Calculations with WC, performed in SIESTA 5.4.2, are used to locate the pressure at which K2AlAuI6 (P4/mmm) has a density of 4.744 g/cm³, within 0.040 g/cm³. Calculations are available only at the following settings: 0, 2, 4 and 6 GPa.

Starting at 6 GPa gives a value of 5.494 g/cm³. It is well established that pressure raises the density. As the current result was too high, the setting 2 GPa was the sensible next choice, and it returned 5.026 g/cm³. On a linear estimate from the last two runs, the target lies near −0.4 GPa. The nearest setting on offer is 0 GPa, with a result of 4.717 g/cm³. The result falls within the tolerance, which concludes the search.